Finding the pressure that gives Sc2TiPbO6 (R32) its wanted mean nearest-neighbour distance

For Sc2TiPbO6 (R32), we search for the pressure that yields a mean nearest-neighbour distance of 1.975 Å within 0.001 Å, running r2SCAN calculations in VASP 6.6.1. We restrict the runs to 0, 3, 6 and 9 GPa, and no intermediate settings are computed.

We begin at 3 GPa and obtain 1.969 Å.

The value so far is too low. Since pressure usually brings the atoms closer together, the search moves to 0 GPa, which gives 1.975 Å. With this result inside the tolerance, the search concludes.